The question is which of 12 crystals of space group P31m has a band gap of 1.45 eV, within 0.08 eV. The band gap is calculated with r2SCAN in VASP 6.6.1, one candidate at a time. The crystal structures had been relaxed beforehand with PBE.

For all candidates, the mean atomic mass is available beforehand:

```
candidate    mean atomic mass (u)
Al2GaB3P3N3                 24.25
FeCoNiPd                    69.97
NaLi2Cu3Cl6                 36.68
PdSiGe                      69.05
HfAlN                       73.16
Na2LiCu3Cl6                 38.02
Ga6Sb3AsP2                  76.71
Sc5AlN6                     27.98
Na2SO                       23.51
AlB5N6                      13.76
AlIn5N6                     57.09
Sc3GaIn2N6                  43.19
```

The choice is guided by earlier results for crystals of space group P31m: in these, a higher mean atomic mass mostly comes with a smaller band gap.

The first candidate is AlB5N6, with a band gap of 5.71 eV. With the result above the target, the search moves to a higher mean atomic mass and takes HfAlN (73.16 u), which gives 0.00 eV. A linear estimate from the last two results places the target near a mean atomic mass of 58.08 u. The closest remaining candidate is AlIn5N6 (57.09 u), which yields 0.51 eV. From a linear estimate, the target should correspond to a mean atomic mass of about 27.47 u. Next is Sc5AlN6, whose mean atomic mass of 27.98 u is nearest to that, giving 1.11 eV. With the result below the target, the search moves to a lower mean atomic mass and takes Na2SO (23.51 u), which gives 1.49 eV. This is the crystal sought, and the search ends.